One at a time, 11 crystals of three elements are calculated with LDA in CP2K 2026.2 until one reaches a band gap of 2.36 eV, within 0.10 eV. Before these calculations, all structures had been relaxed with r2SCAN+rVV10.

For guidance, the mean atomic mass of each candidate is given here.

```
candidate          mean atomic mass (u)
Ge3Sn5O8 (Imm2)                   58.71
GaBN2 (P-62m)                     27.14
InBN2 (P3m1)                      38.41
InB2N3 (Cmcm)                     29.74
Ga2Ge2Te5 (P-3m1)                102.52
GaB2N3 (Cmcm)                     22.23
AlB2N3 (Cmcm)                     15.10
MnSb2F12 (P-1)                    35.10
NiH2O2 (P-3m1)                    18.54
HgPbSe2 (P-6m2)                  141.43
ScInTe3 (Cmc2_1)                 108.52
```

In earlier results for crystals of three elements, those with a higher mean atomic mass mostly have a smaller band gap. The choice of candidate follows this trend.

The search starts with MnSb2F12, which gives 1.57 eV.

Too low, so the search moves to a lower mean atomic mass and takes AlB2N3 (15.10 u), which yields 3.24 eV.

The last two results, joined by a straight line, place the target at a mean atomic mass of about 25.64 u. GaBN2, at 27.14 u, is nearest and gives 2.14 eV.

By a linear estimate from the last two results, the target lies near a mean atomic mass of 24.73 u. The closest candidate left is GaB2N3 (22.23 u), which yields 2.40 eV.

With this result, the crystal sought is found after four runs.